Target: a lattice parameter b of 4.0237 Å for SiGe3 (Cm), within 0.0100 Å. Setting varied: share of Si replaced by Sn. Each run is calculated with PBEsol in GPAW. Only the settings 0, 33.3, 66.7 and 100 % are supported for runs.

The initial run is made at 100 % and gives 4.1621 Å. With the first run at an end of the range and its value too high, only one direction is left to explore. The workflow continues with 66.7 %: 4.0886 Å. The linear estimate from the last two runs is about 37 %. The run at 33.3 %, the closest available setting, gives 4.0242 Å. The result matches the target 4.0237 Å within the tolerance, so no further runs are needed.